Among 8 crystals of four elements, one with a longitudinal speed of sound of 6.7 km/s to within 0.1 km/s is sought. Each candidate in turn is calculated with PET-OMat-S in UPET.

For each candidate the volume per atom is already known from earlier work of this kind and appears in the table that follows.

| candidate | structure | volume per atom (Å³) |
|---|---|---|
| Co3PdSi3Ge | R3 | 12.1 |
| HfNb2CN2 | P3m1 | 11.5 |
| TaNbV2Se8 | P-1 | 21.4 |
| TaNbWSi6 | I4mm | 14.4 |
| AlGaSbAs | Pm | 26.9 |
| YInB2N4 | Cm | 12.8 |
| Zr2HfSn3N8 | C2/m | 13.7 |
| HfNiSiGe | P2_1/m | 16.6 |

The choice of candidates rests on earlier results for crystals of four elements: in these, a larger volume per atom usually comes with a lower longitudinal speed of sound.

The first candidate is HfNiSiGe, whose longitudinal speed of sound comes out as 4.5 km/s. To raise the value, a crystal with a smaller volume per atom is needed. Co3PdSi3Ge, with 12.1 Å³, gives 6.1 km/s. The result is too low. The next candidate therefore has a smaller volume per atom: HfNb2CN2, at 11.5 Å³, which gives 6.7 km/s. With 6.7 km/s, HfNb2CN2 meets the target of 6.7 km/s. The search took three runs.